Finding the biaxial strain in the (001) plane that gives WS3 (ReO3 type) a chosen density

We want the density of WS3 (ReO3 type) at 4.50 g/cm³, within 0.01 g/cm³. Calculations with SevenNet-0 in SevenNet 0.13.0 tell us which biaxial strain in the (001) plane achieves this. We treat the settings as a discrete list: 0, +1.5, +3 and +4.5 %. A run at any value outside this list is not possible.

The first run, at 0 %, gives 4.59 g/cm³.

The last value is too high, and stretching a crystal usually lowers its density. So we step to +1.5 %, where the calculation returns 4.50 g/cm³.

We are now within the tolerance, so no further run is needed. The search takes two runs in total.